Finding the pressure that gives MgSnO2 (P4mm) the wanted change in volume per atom

The target is a change in volume per atom of -14.82 % for MgSnO2 (P4mm), within 0.50 %, and the setting to be found is the pressure. All runs use r2SCAN+D3(BJ) in GPAW. Only the settings 2, 4, 6 and 8 GPa can be used for the calculations.

We start at 8 GPa, which gives -17.77 %. The starting setting sat at the edge of what is available, and the value it produced is too low. That leaves only settings on one side. Running 4 GPa next gives -11.67 %. A linear estimate from the last two runs puts the target at about 6.1 GPa. We run the nearest available setting, 6 GPa, and get -15.10 %. That is within the accepted range of the target, so the search finishes here.